# Tuning the effective electron mass of Si3N4 (P6_3/m) through the share of Si replaced by Sn

To find the share of Si replaced by Sn for which the effective electron mass of Si3N4 (P6_3/m) equals 0.25 mₑ within 0.02 mₑ, we run a series of MVS calculations in VASP. The crystal structures had been relaxed beforehand with r2SCAN. We can run calculations at 16.7, 66.7, 83.3 and 100 %, and at no other settings.

A first calculation at 100 % yields 0.16 mₑ.

Next came 83.3 %, which gave 0.21 mₑ. It was chosen because the first run, made at the outermost setting, had produced a value that was too low, leaving only the settings on one side.

A straight line through the last two runs reaches the target at about 70 %. The nearest available setting is 66.7 %, which gives 0.26 mₑ.

This meets the tolerance, and the search ends here, having taken three runs in total.

For reference, every run described above is collected in the following table, in the order it was carried out.

| share replaced (%) | electron mass (mₑ) |
|---|---|
| 100 | 0.16 |
| 83.3 | 0.21 |
| 66.7 | 0.26 |